At which biaxial strain in the (010) plane does the mean nearest-neighbour distance of TaAu3Te2S2 (Cmm2) reach 2.4911 Å, within 0.0009 Å? I answer this with r2SCAN calculations in VASP. Runs are available at -2.4, -1.6, -0.8 and 0 % and at no other settings.

Run one, at 0 %: 2.4931 Å.
Result so far: too high. It is known that stretching a crystal usually moves its atoms apart, which points to -1.6 %. That run gives 2.4842 Å.
The results at -1.6 % and 0 % bracket the target. I try -0.8 % in between and get 2.4886 Å.
The search ends without a match. Results for -0.8 % and 0 %, adjacent settings, fall on either side of 2.4911 Å, and both are outside the tolerance. 0 % comes closest at 2.4931 Å. Interpolating linearly between them, I estimate the target setting at about -0.36 %.